This experiment determines, with PET-OMAD-S in UPET 0.3.1, the strain along [001] under uniaxial stress at which ZnS (zinc blende) has a volume per atom within 0.01 Å³ of 19.30 Å³. Only the settings -1.6, -0.8, 0, +0.8 and +1.6 % are available for the calculations.

Run 1, at 0 %, gives 19.22 Å³.

The current result is too low. It is known that stretching a crystal usually gives it more volume, so the search moves to +1.6 %, where the value is 19.30 Å³. That lies within the tolerance, and no further runs are needed.